It was to be determined at which strain along [001] under uniaxial stress the mean nearest-neighbour distance of LaAlO3 (I4/mcm) comes to 2.0497 Å within 0.0010 Å. Calculations were performed with VASP at the PBE level. Calculations can be performed only at the following settings: -3, -1.5, 0, +1.5 and +3 %.

The first run, at -1.5 %, gave 2.0322 Å. So far the result is too low. It is known that stretching a crystal usually moves its atoms apart. Accordingly, 0 % is chosen as the next setting, and 2.0421 Å is obtained. Drawing a straight line through the last two points yields about +1.2 % for the target. The next run was therefore performed at +1.5 %, giving 2.0463 Å. A linear estimate from the two most recent runs gives about +2.7 %. Since +3 % is the nearest available setting, it was used. The result was 2.0504 Å. The tolerance is met, and the search is concluded with four runs in total.